This section describes a search over 12 crystals that contain calcium. The target is a maximum zone-centre phonon frequency without LO shift of 188.52 cm⁻¹, with a tolerance of 30.00 cm⁻¹, and each maximum zone-centre phonon frequency without LO shift is computed with PBEsol in VASP 6.6.1, one candidate at a time. For every candidate we already know the mean atomic mass, as listed below.

```json
[
  {"candidate": "Ca2HfSnO6 (P4/mmm)", "mean atomic mass (u)": 47.34},
  {"candidate": "Ca2PdO3 (Immm)", "mean atomic mass (u)": 39.10},
  {"candidate": "CaZnTe2 (R-3m)", "mean atomic mass (u)": 90.16},
  {"candidate": "CaMg2Bi2 (P-3m1)", "mean atomic mass (u)": 101.33},
  {"candidate": "CaZn5 (P6/mmm)", "mean atomic mass (u)": 61.16},
  {"candidate": "CaGaSnH (P3m1)", "mean atomic mass (u)": 57.38},
  {"candidate": "CaHf2SnO6 (P4/mmm)", "mean atomic mass (u)": 61.18},
  {"candidate": "Ba2CaWO6 (I4/m)", "mean atomic mass (u)": 59.46},
  {"candidate": "CaZn2SeS2 (P3m1)", "mean atomic mass (u)": 52.32},
  {"candidate": "CaCdAsI (Pmm2)", "mean atomic mass (u)": 88.58},
  {"candidate": "CaZn2Sb2 (P-3m1)", "mean atomic mass (u)": 82.87},
  {"candidate": "Ca2As (I4/mmm)", "mean atomic mass (u)": 51.69}
]
```

In crystals that contain calcium, as earlier results show, the maximum zone-centre phonon frequency without LO shift mostly decreases as the mean atomic mass becomes higher. This served as our guide in the search. First we calculate CaCdAsI and obtain 238.24 cm⁻¹. The result is above the target. We therefore pick CaZnTe2, whose mean atomic mass is higher at 90.16 u, and obtain 192.92 cm⁻¹. This is within the tolerance of the target value, so this crystal is the one we wanted and no further candidates need to be checked.